**Strain along [11-20] under uniaxial stress and the uniaxial stress of Sc2O3 (R3m)**

The task is to find the strain along [11-20] under uniaxial stress that brings the uniaxial stress of Sc2O3 (R3m) to 2.76 GPa. A deviation of up to 0.30 GPa is accepted. We use PBEsol in VASP 6.6.1. The calculations can be done at -2.4, -1.2, +1.2 and +2.4 % only.

The search begins at -2.4 %, with a result of -3.50 GPa. The value so far is too low. It is known that more stretching needs more tensile stress. The next run therefore used -1.2 % and gave -1.69 GPa.

Drawing a straight line through the last two results gives about +1.8 %. The run at +1.2 %, the nearest setting, yields 1.54 GPa. A straight line through the last two runs reaches the target at about +2.1 %. The nearest available setting is +2.4 %. It gives 2.93 GPa. This matches the target within the tolerance, so the search ends after four runs.

The runs are collected below in the order in which they were done.

```
strain (%)	uniaxial stress (GPa)
-2.4	-3.50
-1.2	-1.69
1.2	1.54
2.4	2.93
```